Tuning the band gap of Sc3In2N5 (I4/mmm) through the biaxial strain in the (001) plane

Using PBE in VASP, we search for the biaxial strain in the (001) plane that gives Sc3In2N5 (I4/mmm) a band gap of 0.553 eV, within 0.009 eV. Before these calculations, the structures were relaxed with a different method, PBEsol. At settings other than 0, +1, +2 and +3 %, no runs could be done.

Starting at +1 % gives a value of 0.477 eV. Because the value is too low and one run gives no direction, a second calculation is done at 0 %. The result is 0.424 eV. A linear estimate based on the last two runs points to about +2.4 %. We therefore run at +2 %, the closest available setting, and obtain 0.526 eV. The direction was right, but the step was too small. A run further on, at +3 %, gives 0.572 eV. The search ended without a match. Between the adjacent settings +2 % and +3 % the result passes 0.553 eV, but neither setting is within the tolerance. The best is +3 %, with 0.572 eV, and a straight line between the two points reaches the target at about +2.6 %.